Screening crystals that contain aluminium by minimum direct gap

To find a minimum direct gap of 2.080 eV, within 0.100 eV, among 13 crystals that contain aluminium, we evaluate the candidates one at a time with PBE in VASP. A prior relaxation with PBEsol supplies the crystal structures for these calculations. For every candidate, the mean atomic mass is available beforehand and appears in the table below.

| candidate | structure | mean atomic mass (u) |
|---|---|---|
| AlSb | zinc blende | 74 |
| SrZrAl2O6 | R32 | 33 |
| ScAlN2 | P4/mmm | 25 |
| YSc2AlN4 | I-4m2 | 33 |
| Sc3AlN4 | C2/m | 27 |
| Li3Al2GaO6 | C2/m | 20 |
| YSc3Al2N6 | C2/m | 30 |
| AlGa4Sb5 | R3m | 91 |
| AlIn2Sb3 | P3m1 | 104 |
| Al2GaInN4 | I-4 | 37 |
| Al2B3As5 | R3m | 46 |
| Al6SeC3S2 | P31m | 28 |
| AlIn2Sb2P | Imm2 | 89 |

Earlier results for crystals that contain aluminium show that those with a higher mean atomic mass mostly have a smaller minimum direct gap, and this guides the choice of the next candidate. The search starts with Al2B3As5, whose minimum direct gap comes out at 0.655 eV. The value lies below the target, and Li3Al2GaO6, with a lower mean atomic mass of 20 u, comes next. The calculation yields 5.476 eV. A linear estimate calls for a mean atomic mass of about 38 u. The nearest candidate still untried is Al2GaInN4, at 37 u, and its result is 2.100 eV. The search ends with Al2GaInN4, whose value of 2.100 eV meets the target after three runs.